Target: a density of 4.71 g/cm³ for ZrTi3Si4 (Pm), within 0.02 g/cm³. The setting varied is biaxial strain in the (100) plane, and each run uses PET-MAD-S 1.6 in UPET. The available settings are limited to -2.4, -1.2, 0, +1.2 and +2.4 %.

The first run, at +2.4 %, gives 4.46 g/cm³. Current value: too low. As stretching a crystal usually lowers its density, the search turns to +1.2 %, which returns 4.54 g/cm³.

From the last two runs, a linear estimate places the target at roughly -1.3 %. The run at -1.2 %, the nearest setting, yields 4.71 g/cm³. This is within the tolerance, so the search ends.